The aim is to find the biaxial strain in its plane at which TaSnS4 (single layer) has a mean nearest-neighbour distance of 2.510 Å, to within 0.001 Å. Each run uses PBE in VASP. Runs can be performed at -1.2, 0, +1.2 and +2.4 % and at no other settings.

Run one is made at 0 % and gives 2.499 Å. So far the result is too low. It is known that stretching a crystal usually moves its atoms apart. The search therefore moves to +2.4 %, which gives 2.509 Å. The search ends here, after two runs. The result is within the tolerance.